Using GPAW 26.7.0 with PBE+D3(BJ), 11 crystals of three elements are screened one at a time for a minimum direct gap of 2.048 eV, within 0.100 eV. The crystal structures had been relaxed with PBEsol before these calculations. Each candidate's mean atomic mass is available beforehand, as listed here.

| candidate | structure | mean atomic mass (u) |
|---|---|---|
| Ba2ZnSb2 | Ibam | 116.7 |
| MgZnO2 | P-4m2 | 30.4 |
| MgPbS2 | Pmmn | 73.9 |
| Al2GaP3 | Cc | 36.1 |
| ZnSnN2 | Pna2_1 | 53.0 |
| Ga8AsP7 | R3 | 53.1 |
| LiAlH4 | I4_1/a | 6.3 |
| AlCuTe2 | I-42d | 86.4 |
| ZnCdSe2 | R3m | 83.9 |
| LuPO4 | I4_1/amd | 45.0 |
| Zn2TeSe | P3m1 | 84.3 |

Within crystals of three elements, the mean atomic mass and the minimum direct gap have tended to move in opposite directions: those with a higher mean atomic mass mostly have a smaller minimum direct gap. This informs the choice.

Starting with LiAlH4 gives a minimum direct gap of 3.837 eV.

Next, Al2GaP3, picked for its higher mean atomic mass of 36.1 u because the last value was too high. It returns 1.987 eV.

This is the crystal the search was looking for, so it ends here.